I searched for the biaxial strain in the (0001) plane that gave GeBiSbTe4 (R3m) a strain normal to the plane of −0.895 % within 0.200 %, calculating each setting with rVV10 in the unnamed plane-wave code. The calculations could only be run at -1.6, -0.8, +0.8 and +1.6 %.

The starting point was +1.6 %, and the run there gave −1.710 %. With the result too low, I used the fact that a crystal that is stretched in a plane usually gets thinner across it to pick the side of the next step. −0.8 % gave 0.751 %. A straight line through the last two runs reached the target at about +0.81 %. The nearest available setting was +0.8 %, which gave −0.882 %. Since that was close enough to −0.895 %, no further runs were needed.

The table below lists every run from above, in the order it was made.

```
strain (%)	normal strain (%)
1.6	-1.710
-0.8	0.751
0.8	-0.882
```